On the biaxial strain in the (110) plane required for a prescribed volume per atom of InP (zinc blende)

For InP (zinc blende), the biaxial strain in the (110) plane is sought at which the volume per atom comes to 26.60 Å³, with a tolerance of 0.03 Å³. The runs are CHGNet 0.3.0 calculations performed in the chgnet package. The set of settings at which runs are possible is limited to -2, -1, 0, +1 and +2 %.

The initial run is made at 0 % and yields 26.43 Å³. The current value is too low. It is known that stretching a crystal usually gives it more volume. The search therefore moves to +1 %, which yields 26.60 Å³. This value meets the target of 26.60 Å³ within the tolerance, and no further run is needed.